### Finding the biaxial strain in the (0001) plane at which WMo2 (CdI2 type) attains a chosen volume per atom

The aim here is to find at which biaxial strain in the (0001) plane the volume per atom of WMo2 (CdI2 type) comes to 15.88 Å³, within 0.02 Å³. I answer this with r2SCAN calculations in VASP. Calculations can be carried out only at the following settings: -1, -0.5, 0, +0.5 and +1 %.

I started the search at +1 %, which gave 15.98 Å³. The value obtained so far was too high. Since stretching a crystal usually gives it more volume, I chose 0 % as the next setting, which gave 15.80 Å³. The last two runs, joined by a straight line, point to about +0.44 %. At +0.5 %, the closest available setting, I obtained 15.89 Å³. This is close enough to 15.88 Å³ to fall within the tolerance, so no further runs were needed.